Finding a crystal with a given formation energy among crystals that contain niobium

The question was which of 13 crystals that contain niobium had a formation energy of -2.649 eV/atom, within 0.090 eV/atom. We calculated the formation energy one candidate at a time, with PBEsol in VASP.

Earlier calculations had already given us the mean nearest-neighbour distance of all the candidates. They are listed here.

| candidate | mean nearest-neighbour distance (Å) |
|---|---|
| NbPdW2Si5 (Cm) | 2.580 |
| Zr2HfNbO8 (P2/m) | 2.158 |
| CsLiNb2S6 (R32) | 2.508 |
| Nb4N2O (P-6m2) | 2.126 |
| Ta2Nb2Mo2C3 (C2/m) | 2.138 |
| TaNbCN (Cm) | 2.190 |
| TiNbB (P3m1) | 2.216 |
| Ta2NbN3 (P3) | 2.077 |
| Nb3VO8 (Cmmm) | 1.994 |
| NbSiO4 (I4_1md) | 1.803 |
| HfNb4N5 (C2/m) | 2.173 |
| KNbCuN2 (P-4m2) | 2.215 |
| Zr2NbMoB8 (Pmmm) | 2.017 |

For crystals that contain niobium, earlier results suggested that when the mean nearest-neighbour distance was larger, the formation energy was mostly higher too. That steered the choice. The search began with TaNbCN, at -0.955 eV/atom. Since the result was above the target, we moved to a smaller mean nearest-neighbour distance and took Nb3VO8 (1.994 Å), which gave -2.640 eV/atom. That result met the target, and we were done after two runs.